Which biaxial strain in the (110) plane gives AlCuS2 (I-42d) a density of 3.53 g/cm³, within 0.01 g/cm³? Runs with HISS in the unnamed code settle this. We may carry out runs at -3, -1.5, 0, +1.5 and +3 % and at no intermediate or additional settings.

At 0 % the result is 3.46 g/cm³. The value so far is too low. Since stretching a crystal usually lowers its density, the next setting to try is -3 %, which gives 3.59 g/cm³. A linear estimate from the last two runs puts the target near -1.6 %. We take the closest setting, -1.5 %, and obtain 3.53 g/cm³. This is within the tolerance of the target, so the search ends here.